# Selection of a crystal with a chosen minimum direct gap from crystals with the zinc-blende structure

This search runs through 10 crystals with the zinc-blende structure to find a minimum direct gap of 4.5 eV, allowing 0.1 eV. Calculations with HSE06@PBE in GPAW are done for one crystal at a time. Prior to the calculations, each structure was relaxed using PBEsol.

For all candidates, the mean atomic mass is known in advance. The values are as follows.

```
candidate  mean atomic mass (u)
BN                         12.4
AgI                       117.4
AlAs                       51.0
ZnO                        40.7
ZnSe                       72.2
GaSb                       95.7
BP                         20.9
BeTe                       68.3
NaBr                       51.4
ZnS                        48.7
```

Earlier results for crystals with the zinc-blende structure show that those with a higher mean atomic mass mostly have a smaller minimum direct gap. This guides the choice.

The calculation for GaSb, the first candidate, yields 0.8 eV. To raise the value, a candidate with a lower mean atomic mass is taken: NaBr, at 51.4 u. The result is 5.4 eV. A linear estimate places the target at a mean atomic mass of about 60.1 u. Among those not yet calculated, BeTe comes closest with 68.3 u. It yields 4.4 eV. The target was 4.5 eV. This crystal meets it within the tolerance, so the search stops here.